Which of 10 crystals that contain bismuth has a volume per atom of 25.66 Å³, within 0.40 Å³? We calculate the volume per atom for one candidate at a time, with SevenNet-0 in SevenNet.

We already know the mean atomic mass for each candidate:

| candidate | mean atomic mass (u) |
|---|---|
| LaSc2Al2Bi3O12 (P-4) | 55.09 |
| Lu2AlBiO6 (I4/m) | 68.19 |
| CrIrBi2O6 (P4mm) | 75.82 |
| PtBiTe (P2_13) | 177.22 |
| CsBiF4 (R-3m) | 69.65 |
| BaSrFeBiO6 (F-43m) | 58.58 |
| Ca2TiBiO6 (Fm-3m) | 43.30 |
| GaBiN2 (P3m1) | 76.68 |
| Pt3Bi2Se2 (I2_13) | 165.88 |
| La2BiO2 (I4/mmm) | 103.76 |

We draw on earlier results for crystals that contain bismuth. In these, a higher mean atomic mass mostly means a larger volume per atom. That steers the choice.

Candidate one is Pt3Bi2Se2. The calculation gives 23.07 Å³.

The result lies below the target. The next candidate needs a higher mean atomic mass. We take PtBiTe (177.22 u) and get 25.72 Å³.

This is the crystal we are looking for, so the search ends.